The target is a formation energy of -0.617 eV/atom, within 0.100 eV/atom. There are 16 crystals that contain titanium to choose from. Each is calculated in turn with PBE in CP2K. Earlier calculations give the mean nearest-neighbour distance of each candidate. The table lists these values.

| candidate | structure | mean nearest-neighbour distance (Å) |
|---|---|---|
| ZrTiSi2 | P2/m | 2.637 |
| BaCaTi2O6 | R3m | 2.021 |
| Ba2SrTi3O9 | Amm2 | 2.063 |
| Na2TiMoO6 | R3 | 1.960 |
| CaTiTeO2 | P3m1 | 2.225 |
| Ti2WMoSi8 | C222 | 2.515 |
| TiAl | P3m1 | 2.816 |
| ZrHfTi2O8 | I-4 | 1.904 |
| TiIr3O8 | C2/m | 1.977 |
| Ba2HfTiSe6 | Fm-3m | 2.780 |
| Ti2GaSeS2 | C2 | 2.507 |
| BaTi2PbO6 | I4mm | 2.038 |
| Ba2TiVO6 | P4/mmm | 2.161 |
| Ti3Sn | Cu3Au type | 2.956 |
| TiO2 | Pbcn | 1.875 |
| Ti4Ru2C3N3 | Pm | 2.062 |

Earlier results for crystals that contain titanium show a trend. Those with a larger mean nearest-neighbour distance mostly have a higher formation energy. We use this to guide the choice. Ba2SrTi3O9 is the first candidate. It gives -3.118 eV/atom. The value falls short of the target. TiAl, whose mean nearest-neighbour distance is larger at 2.816 Å, is calculated next. It gives -0.104 eV/atom. A straight line through the last two results puts the target at a mean nearest-neighbour distance of about 2.688 Å. Of the candidates left, ZrTiSi2 comes nearest, with 2.637 Å. It gives -0.542 eV/atom. This is the crystal we were looking for. No more candidates are needed.